At what pressure does the volume per atom of CdO (rock salt) reach 12.13 Å³, within 0.04 Å³? Calculations with PBEsol in Quantum ESPRESSO 7.5 answer this. The choice of setting is limited to 0, 3, 6 and 12 GPa.

Starting at 3 GPa gives a value of 12.75 Å³. A value that is too high calls for a change of setting. It is known that pressure lowers the volume per atom. This points to 12 GPa. With 12 GPa, the value is 12.12 Å³. The search ends here, after two runs. The result is within the tolerance. The setting for exactly 12.13 Å³ is about 11.86 GPa, by interpolation between runs.